We screen 11 crystals that contain fluorine for a density of 4.0 g/cm³, within 0.1 g/cm³, calculating one candidate after another with SevenNet-l3i5+D3(BJ) in SevenNet 0.13.0.

Known values of the mean atomic mass for the candidates:

| candidate | structure | mean atomic mass (u) |
|---|---|---|
| RbY2AgF8 | P2/m | 43.59 |
| ZnBe2F6 | C222 | 21.93 |
| Li6SiSn2F18 | P3 | 24.04 |
| Na2HF | P4/mmm | 16.50 |
| HgF | I4/mmm | 109.79 |
| Cd3Br4F2 | I4/mmm | 77.20 |
| Cs2NaScF6 | Fm-3m | 44.78 |
| AlCuF4 | Cmmm | 27.75 |
| SnH4N2F2 | C2/m | 20.97 |
| RbYF4 | R-3m | 41.73 |
| NaF | rock salt | 20.99 |

The choice is guided by earlier results for crystals that contain fluorine: where the mean atomic mass is higher, the density is mostly higher as well.

SnH4N2F2 comes first and gives 3.7 g/cm³.

The result is too low. Next is Li6SiSn2F18, whose mean atomic mass is higher (24.04 u), giving 3.6 g/cm³.

The result for Li6SiSn2F18 moved away from the target, against the rule of thumb, so the mean atomic mass does not decide alone. The search continues. To raise the result, AlCuF4 is chosen for its higher mean atomic mass of 27.75 u. It gives 3.9 g/cm³.

This is within tolerance of the target, 4.0 g/cm³, so this crystal is the one sought. The search took three runs.